The task is to find the biaxial strain in the (0001) plane that brings the volume per atom of ZnSiAsP (R3m) to 20.7 Å³, within 0.1 Å³. Each run uses PBE in GPAW 26.7.0. Only the settings -3, -2, -1 and 0 % are available for this search.

The search begins at -2 %, which yields 20.4 Å³. The current value is too low. It is known that stretching a crystal usually gives it more volume. This points the search to -1 %, and the run there gives 20.7 Å³. This lies within the tolerance, so the search stops here.